This search looks for the strain along [110] under uniaxial stress that brings the band gap of GaIn3P4 (P-43m) to 1.214 eV, within 0.007 eV, using r2SCAN+D3(BJ) in VASP 6.6.1. The crystal structures had been relaxed with PBEsol before these calculations. The settings open to us are limited to -3.6, -2.4, -1.2 and 0 %.

Starting at 0 %: 1.300 eV. Result too high at the extreme setting used first. Only one side is left to try, starting with -2.4 %: 1.217 eV. Close enough to 1.214 eV, and the search stops here.